For Hf2Ti3CN4 (I4mm), the mean nearest-neighbour distance is to be brought to 2.0921 Å, within 0.0030 Å, by choosing the biaxial strain in the (110) plane. Calculations with PBEsol in Quantum ESPRESSO at different settings settle the question. Here the available settings are -3, -2, -1 and 0 %, and results exist for no others.

Starting at −3 %, the result is 2.0572 Å. We know that stretching a crystal usually moves its atoms apart. With the value so far too low, this tells us to continue with −2 %, and that run yields 2.0754 Å. A straight line through the last two runs reaches the target at about −1.1 %. The nearest available setting is −1 %, which gives 2.0929 Å. This is within the tolerance, so the search ends here after three runs.